# Which of the films with (10-10) faces has the wanted ionisation energy

An ionisation energy of 8.60 eV, to within 0.06 eV, is wanted from among 11 films with (10-10) faces. The ionisation energy is worked out in GPAW with LDA, one crystal at a time. The structures had been relaxed beforehand with PBEsol. Each candidate has a known band gap from earlier calculations. They are as follows.

| candidate | crystal structure | film | band gap (eV) |
|---|---|---|---|
| GaN(10-10) | wurtzite | 5.5 Å | 1.977 |
| SnPb2Te2Se(10-10) | P-3m1 | 15.4 Å | 0.399 |
| Sn(10-10) | P6_3/mmc | 8.0 Å, H-capped | 0.561 |
| Al4SbAs3(10-10) | – | 14 Å, Sb at the surface | 0.619 |
| InN(10-10) | – | 12 Å, In at the surface | 0.281 |
| GaP(10-10) | wurtzite | 13.3 Å | 1.282 |
| SiC(10-10) | P6_3mc | 10.7 Å, H-capped | 2.505 |
| SiO2(10-10) | P3_121 | 5.7 Å | 3.674 |
| CdTe(10-10) | wurtzite | 7.9 Å | 1.281 |
| Ca2HN(10-10) | P-3m1 | 9.0 Å | 1.250 |
| Mg4CdO5(10-10) | – | 14 Å, Cd at the surface | 1.427 |

For films with (10-10) faces, earlier results link a larger band gap with a higher ionisation energy in most cases. That trend steers the choice of candidate.

The first candidate is GaN(10-10), with an ionisation energy of 6.07 eV. Below the target, so the search moves to a larger band gap. SiO2(10-10), with 3.674 eV, gives 8.58 eV. Having found the crystal that meets the target, the search stops after two runs.